# Looking among crystals that contain barium for a set formation energy

Which of 11 crystals that contain barium has a formation energy of -0.562 eV/atom, to within 0.100 eV/atom? The formation energy is calculated with PBEsol in Quantum ESPRESSO, one candidate at a time. Below are the candidates and their already known mean atomic mass.

| candidate | structure | mean atomic mass (u) |
|---|---|---|
| Ba4Pd8Sb4PN3 | I4mm | 98.04 |
| Ba3VMnO8 | R3m | 49.68 |
| Ba6AsPN2 | Fm-3m | 95.79 |
| BaCaF4 | R-3m | 42.23 |
| BaTaSbO6 | P312 | 59.56 |
| BaSrIr2O6 | P4/mmm | 70.54 |
| Ba2InSbS5 | Cmc2_1 | 74.62 |
| BaCr2Sb2S | P4/mmm | 86.15 |
| Ba2MgWO6 | Fm-3m | 57.88 |
| CsBaInP2 | P-4m2 | 89.40 |
| BaSO3 | Pnma | 43.48 |

For crystals that contain barium, earlier results link a higher mean atomic mass with a higher formation energy in most cases. That trend steers the choice of candidate.

1. The first candidate is BaTaSbO6, with a formation energy of -2.467 eV/atom.
2. That is too low, so next comes a crystal with a higher mean atomic mass: CsBaInP2, at 89.40 u. It gives -0.344 eV/atom.
3. A straight line through the last two results puts the target at a mean atomic mass of about 86.34 u. Of those left, BaCr2Sb2S comes nearest (86.15 u) and gives -0.507 eV/atom.

The crystal matches the target of -0.562 eV/atom, so no further crystals need checking.